Aim: to find the share of Si replaced by Zn at which the lattice parameter a of TiTaW2Si4 (Pmm2) reaches 2.93 Å, within 0.01 Å. Method: SevenNet-l3i5 calculations in SevenNet. The available settings are limited to 0, 6.25, 12.5 and 25 %, and each run uses one of these.

Starting at 12.5 %, the calculation yields 2.95 Å. Above target, direction unknown. Second run at 6.25 %: 2.96 Å. On a linear estimate the target lies at about 25.0 %. Of the settings available, 25 % is nearest. It gives 2.93 Å. That lies within the tolerance, and no further runs are needed.